## Ti3Nb2W3N8 (P3m1): density controlled by biaxial strain in the (0001) plane

The aim was to find the biaxial strain in the (0001) plane for which the density of Ti3Nb2W3N8 (P3m1) equals 9.832 g/cm³ within 0.020 g/cm³. All runs used PBEsol in VASP 6.6.1. Calculations are available only at the following settings: 0, +1, +2 and +3 %.

An initial calculation at 0 % yields 10.311 g/cm³. Because stretching a crystal usually lowers its density, a value that is too high indicates on which side the target lies. The next run was therefore made at +2 % and yielded 9.990 g/cm³. A straight line through the last two runs reaches the target at about +3.0 %. The nearest available setting, +3 %, gives 9.832 g/cm³. This agrees with the target of 9.832 g/cm³ within the tolerance, and the search ends after three runs.

The complete set of runs is given in the following table, ordered as they were performed.

```
strain (%)  density (g/cm³)
0                    10.311
2                     9.990
3                     9.832
```